The task is to pick, from 11 crystals of space group Pm, a crystal whose minimum direct gap is 2.207 eV, give or take 0.060 eV. Each candidate is calculated in turn with vdW-DF-C09, using SIESTA 5.4.2. The following table gives one value per candidate: its mean nearest-neighbour distance, as found in earlier calculations.

| candidate | mean nearest-neighbour distance (Å) |
|---|---|
| Sn4Se3S | 2.76 |
| MoTeSe | 2.62 |
| BaSrTi2O6 | 2.08 |
| TaNb2VO10 | 1.83 |
| MgZn2CdO4 | 1.99 |
| Ge5SnN8 | 1.87 |
| SiGe5N8 | 1.82 |
| Ta3VS10 | 2.23 |
| Zn2CdSnO4 | 2.04 |
| TaSbO5 | 1.94 |
| ScNbP2I2 | 2.59 |

When we choose among the candidates, a pattern from earlier results helps. In crystals of space group Pm, those with a larger mean nearest-neighbour distance mostly have a smaller minimum direct gap.

The first candidate is TaNb2VO10. Its minimum direct gap comes out as 1.673 eV. Too low, so next comes SiGe5N8 with a smaller mean nearest-neighbour distance of 1.82 Å, giving 2.249 eV. Because this result is within the tolerance, this crystal is the one we were looking for.